Target: a density of 2.558 g/cm³ for AlB2N3 (Fmm2), within 0.008 g/cm³, set by pressure. Runs use rVV10 in Quantum ESPRESSO. Settings other than 0, 1, 2 and 3 GPa are not available.

A first run at 0 GPa yields 2.396 g/cm³. The value so far is too low. Since pressure raises the density, the next setting is 2 GPa, which gives 2.511 g/cm³. A linear estimate from the last two runs puts the target near 2.8 GPa. The closest setting available is 3 GPa, which gives 2.557 g/cm³. The result is within the tolerance, so the search stops here, after three runs.